Which of 12 films that contain indium has an ionisation energy of 4.87 eV, within 0.04 eV? We calculate the ionisation energy for one candidate at a time, with PBEsol in VASP.

For each candidate, earlier calculations provide the band gap. We list these values below.

<table>
<tr><th>candidate</th><th>crystal structure</th><th>film</th><th>band gap (eV)</th></tr>
<tr><td>InAs(11-20)</td><td>wurtzite</td><td>12.9 Å</td><td>0.702</td></tr>
<tr><td>LiInO2(110)</td><td>I4_1/amd</td><td>6.1 Å</td><td>1.704</td></tr>
<tr><td>In3As2P(100)</td><td>I-4m2</td><td>8.5 Å</td><td>0.932</td></tr>
<tr><td>Al2InPN2(11-20)</td><td>P3m1</td><td>3.5 Å</td><td>1.989</td></tr>
<tr><td>AlIn4Sb5(100)</td><td>Imm2</td><td>4.6 Å</td><td>1.119</td></tr>
<tr><td>Al3In2AsP4(100)</td><td>Imm2</td><td>4.0 Å</td><td>1.996</td></tr>
<tr><td>GaIn2As3(100)</td><td>Imm2</td><td>8.4 Å</td><td>0.941</td></tr>
<tr><td>InI(010)</td><td>Cmcm</td><td>18.7 Å</td><td>1.173</td></tr>
<tr><td>AlInP2(110)</td><td>I-42d</td><td>4.0 Å</td><td>1.950</td></tr>
<tr><td>InAgS2(110)</td><td>I-42d</td><td>8.2 Å</td><td>1.228</td></tr>
<tr><td>Al3In2Sb5(11-20)</td><td>R3m</td><td>8.9 Å</td><td>0.708</td></tr>
<tr><td>AlIn3P4(11-20)</td><td>P3m1</td><td>6.1 Å</td><td>1.177</td></tr>
</table>

Earlier data on films that contain indium show a trend. Those with a larger band gap mostly also have a higher ionisation energy. We let this trend guide the search.

1. The first candidate is AlInP2(110). Its ionisation energy comes out as 5.74 eV.
2. Too high. AlIn4Sb5(100) has a smaller band gap, 1.119 eV. Its result is 4.88 eV.

This is within the tolerance of the target, and the search stops after two runs.